Target density for Ba3Ti2SnO9 (Cmmm): search over pressure

Calculations with PBEsol+U in SIESTA are used to determine the pressure at which the density of Ba3Ti2SnO9 (Cmmm) equals 6.622 g/cm³, within 0.020 g/cm³. Runs can be performed at 0, 2.5, 5 and 10 GPa, and at no other setting.

A first calculation at 2.5 GPa gives 6.520 g/cm³.

It is known that pressure raises the density. As the value was too low, the search moved to 5 GPa, and the result was 6.609 g/cm³. The deviation from the target is within the tolerance. The search therefore ends.